The task: among 11 crystals that contain silicon, find one with an effective hole mass of 2.4 mₑ, give or take 0.1 mₑ. Each candidate is calculated separately with GLLB-SC, using GPAW 26.7.0. The atomic positions and cell shapes were taken from a relaxation with LDA. For each candidate, the band gap is known from earlier calculations and is shown in the table.

<table>
<tr><th>candidate</th><th>structure</th><th>band gap (eV)</th></tr>
<tr><td>HfSiC2</td><td>P3m1</td><td>2.32</td></tr>
<tr><td>TiSi5N8</td><td>I-4</td><td>4.49</td></tr>
<tr><td>Ge2SiN4</td><td>P2_1/m</td><td>4.93</td></tr>
<tr><td>Si2N2O</td><td>Cmc2_1</td><td>8.18</td></tr>
<tr><td>Zn4SiGe3N8</td><td>P1</td><td>3.82</td></tr>
<tr><td>Si7SnC8</td><td>P3m1</td><td>1.43</td></tr>
<tr><td>Si2Ge3Sn</td><td>Imm2</td><td>0.51</td></tr>
<tr><td>HfSi7C8</td><td>P3m1</td><td>1.89</td></tr>
<tr><td>Si2CO6</td><td>C2</td><td>10.33</td></tr>
<tr><td>HfSi5N8</td><td>I-4</td><td>5.89</td></tr>
<tr><td>ZrSi5N8</td><td>I-4</td><td>5.76</td></tr>
</table>

Among crystals that contain silicon, a larger band gap has mostly gone with a larger effective hole mass in earlier results, which tells us where to look. We start with Si2N2O, which gives 2.7 mₑ. Since the result exceeds the target, the next candidate has a smaller band gap. This is ZrSi5N8 (5.76 eV), which gives 2.4 mₑ. So this crystal is the one we were looking for.